# The shear strain between [001] and [100] at which TiTaC2 (Pmmn) reaches the wanted mean nearest-neighbour distance

In this part we want to find the shear strain between [001] and [100] at which the mean nearest-neighbour distance of TiTaC2 (Pmmn) reaches 2.1264 Å, within 0.0030 Å. To answer this we ran calculations with r2SCAN+rVV10 in the unnamed code. The calculations could be done at 0, +1.5, +3 and +4.5 % only.

At 0 %, the result is 2.1810 Å. The value from the first run, at the extreme setting, was too high. With only one direction left to go, we moved on to +1.5 %. This run gave 2.1628 Å.

A straight line through the last two runs reaches the target at about +4.5 %. The nearest setting we can use is +4.5 %, and it gives 2.1262 Å. This meets the target of 2.1264 Å within the tolerance, which ends the search.